At what thickness of a film with (001) faces does BaO2 (I4/mmm) have a minimum direct gap of 2.606 eV, within 0.030 eV? Calculations with PBE in VASP answer this. The data cover the settings 3.5, 6.9, 10.4 and 13.8 Å and no others.

The search begins at 13.8 Å, with a result of 2.432 eV. Too low a value at the very first setting, which lies at one end of the range, leaves settings on one side only. Of these, 6.9 Å is tried next and gives 2.596 eV. That result meets the target of 2.606 eV within the tolerance, so no further runs are needed.